### Which of the crystals of four elements has the elastic constant C13 we need

Goal: find, among 15 crystals of four elements, a crystal whose elastic constant C13 is 108 GPa give or take 4 GPa. Method: PBEsol, code: VASP, one crystal per run.

The following table collects the formation energy of the candidates from earlier calculations.

\begin{tabular}{lrr}
\hline
candidate & structure & formation energy (eV/atom) \\
\hline
Cs3Rb2I3Br2 & I4/mmm & -1.75 \\
GaAuHg2Te4 & I-4 & -0.16 \\
Ga2In3Sb2As3 & R3m & -0.14 \\
AlIn2SbP2 & I-4m2 & -0.20 \\
AlGaIn4As6 & P3m1 & -0.22 \\
Al3Ga2InSb6 & P3m1 & -0.09 \\
Cu2Ag2TeSe & P4mm & -0.01 \\
Ba2InSbO6 & P4/mmm & -2.22 \\
ScAlBi2O6 & P-6m2 & -2.19 \\
Ga5SbAs2P2 & I-4m2 & -0.27 \\
Zn2Cd2TeS3 & R3m & -0.55 \\
Ca2MgP2O8 & R-3m & -2.81 \\
KMnAuS2 & I-4m2 & -0.53 \\
NaLaSi2O6 & P4/mmm & -2.85 \\
Zn3CdHgS5 & R3m & -0.61 \\
\hline
\end{tabular}

A useful guide for crystals of four elements: in earlier results, a higher formation energy mostly came with a lower elastic constant C13. We choose candidates with this in mind. First up is NaLaSi2O6, with a result of 175 GPa. Too high. The next candidate is Cs3Rb2I3Br2, with a higher formation energy of −1.75 eV/atom, and it gives 3 GPa. A straight line through the last two results puts the target at a formation energy of about −2.42 eV/atom. Of the candidates left, Ba2InSbO6 comes nearest (−2.22 eV/atom), and it gives 72 GPa. That is too low, so next we take a crystal with a lower formation energy: Ca2MgP2O8, whose formation energy is −2.81 eV/atom. It gives 74 GPa. End of search, four runs in total. To reach 108 GPa, the crystal would need a formation energy between −2.85 eV/atom and −2.81 eV/atom, as both the results and the search rule indicate. None of the remaining untried candidates lies there. The closest value we obtained was 74 GPa, for Ca2MgP2O8.